### Band gap among crystals that contain zinc

The search looked for a band gap of 1.52 eV, within 0.06 eV, among 9 crystals that contain zinc. Each candidate was calculated in turn in ABINIT at the PBE+D3(BJ) level. All crystals were taken in structures that had already been relaxed with PBE.

The following table gives the known mean atomic mass of each candidate.

```
candidate   structure  mean atomic mass (u)
ZnO         rock salt                 40.69
ZnCdSn2O6          R3                 51.12
MgZn2O3          P3m1                 33.84
HgZnTe2         P-4m2                130.29
MgZn2Te3         P3m1                 89.64
MgZn2S3          P3m1                 41.87
ZnCdHg2Te4      I-42m                136.17
MgZnO2           P3m1                 30.42
MgZn2Se3         P3m1                 65.33
```

The search was guided by a trend seen earlier for crystals that contain zinc: where the mean atomic mass was higher, the band gap was mostly smaller.

For the first candidate, ZnCdHg2Te4, the result was 0.00 eV. The result was too low, so a crystal with a lower mean atomic mass was taken next: ZnCdSn2O6, whose mean atomic mass is 51.12 u. It gave 1.08 eV. To raise the value, MgZnO2 was calculated next, its mean atomic mass being 30.42 u and thus lower. The result was 1.50 eV. The search ended here, since this was the crystal that had been sought.